The task is to find the pressure at which ReW2MoS8 (P-6m2) has a density of 7.212 g/cm³, to within 0.010 g/cm³. The calculations use r2SCAN+D3(BJ) in VASP. The choice of settings is limited to 0, 0.5, 1, 1.5 and 2 GPa.

The search begins at 0 GPa, with a result of 7.003 g/cm³. So far the result is too low. We know that pressure raises the density. This points to 1 GPa as the next setting, which gives 7.150 g/cm³.

A straight line through the last two points hits the target at about 1.42 GPa. At 1.5 GPa, the closest available, we obtain 7.214 g/cm³. The result lies within the tolerance, and the target of 7.212 g/cm³ is met after three runs.